SiGe (Cmc2_1): the share of Ge replaced by C required for a given mean nearest-neighbour distance

For SiGe (Cmc2_1), the share of Ge replaced by C was sought at which the mean nearest-neighbour distance equals 1.914 Å, within 0.030 Å. The answer was obtained from SevenNet-l3i5 calculations in SevenNet 0.13.0. No runs can be made at settings other than 0, 16.7, 66.7, 75 and 100 %.

A value of 2.202 Å was obtained from the first run, at 16.7 %. Too high a value was obtained, and one run does not show which way to go. A second run at 66.7 % gave 1.916 Å. The tolerance is met by this value, so the search was concluded.